In this example we search 13 crystals that contain selenium for one with a maximum zone-centre phonon frequency without LO shift of 200.3 cm⁻¹, within 10.0 cm⁻¹. Each candidate's maximum zone-centre phonon frequency without LO shift is calculated in turn with SevenNet-0 in SevenNet 0.13.0. The table below lists the volume per atom of each candidate, taken from earlier calculations.

| candidate | structure | volume per atom (Å³) |
|---|---|---|
| Ge4Te2SeS | C2/m | 24.4 |
| ScInSe3 | P6_3/mmc | 27.4 |
| Zn3Hg2Se5 | Imm2 | 26.4 |
| Hg4TeSeS2 | Pmmm | 24.6 |
| LaAg2SbSe2O2 | P4mm | 19.9 |
| KAuSeO6 | P312 | 15.8 |
| Hg2Pb2Te2SeS | Pmm2 | 37.5 |
| Na2Li2TeSe | R3m | 25.6 |
| Cu2SeS | P3m1 | 18.4 |
| Ge4Te3Se | Pm-3m | 26.2 |
| KGaSeO | Pmm2 | 23.3 |
| MgZnSiSe4 | C2/m | 24.5 |
| Mg2Zn3Se2S3 | R3m | 22.7 |

A helpful pattern from earlier results on crystals that contain selenium is that a larger volume per atom usually comes with a lower maximum zone-centre phonon frequency without LO shift. We follow it when choosing.

1. First, Na2Li2TeSe: the calculation gives 247.9 cm⁻¹.
2. Too high. Following the rule of thumb, we move to a larger volume per atom and try Zn3Hg2Se5 (26.4 Å³), which gives 194.3 cm⁻¹.

That is close enough to the target of 200.3 cm⁻¹, so the search ends with this crystal.